### Identifying a crystal with a target effective hole mass among crystals of three elements

We sought, among 15 crystals of three elements, a crystal with an effective hole mass of 0.49 mₑ to within 0.05 mₑ. Candidates were calculated one after another with r2SCAN+D4 using the unnamed plane-wave code.

Values of the band gap from earlier calculations are collected for all candidates in the following table.

| candidate | band gap (eV) |
|---|---|
| Ga2AsP (P2_1/m) | 0.687 |
| ZnHgSe2 (Pna2_1) | 0.542 |
| AlGaS3 (R3c) | 2.079 |
| GaAlSb2 (Pmn2_1) | 1.073 |
| GaInSe2 (P6_3mc) | 0.956 |
| In2SeS (P-6m2) | 0.994 |
| Al4AsP3 (Amm2) | 1.663 |
| In2AsP (I-42d) | 0.601 |
| B3P2N (Cmc2_1) | 1.859 |
| In5As2P3 (R3m) | 0.607 |
| BaCaO4 (P2_1/c) | 3.473 |
| CaMg2N2 (P-3m1) | 2.821 |
| SrCa2O3 (Immm) | 3.406 |
| Cu8SeO3 (F-43m) | 1.001 |
| GaInS2 (P6_3mc) | 1.507 |

Earlier results establish a tendency within crystals of three elements: those with a larger band gap mostly have a larger effective hole mass. The candidates were chosen with this in mind.

For BaCaO4, the first candidate, the calculation yields 1.31 mₑ. With the value above the target, the search moved to GaInS2, a crystal with a smaller band gap (1.507 eV), which gives 0.42 mₑ. Linear estimation from the two most recent results points to a band gap of about 1.662 eV. Among the remaining crystals, Al4AsP3, with 1.663 eV, is closest and gave 0.33 mₑ. The result for Al4AsP3 runs counter to the rule of thumb, and the band gap therefore cannot be the only consideration. Since the result is too low, B3P2N, whose band gap is larger at 1.859 eV, was calculated next, giving 0.52 mₑ. With the tolerance met, this crystal is identified as the one sought.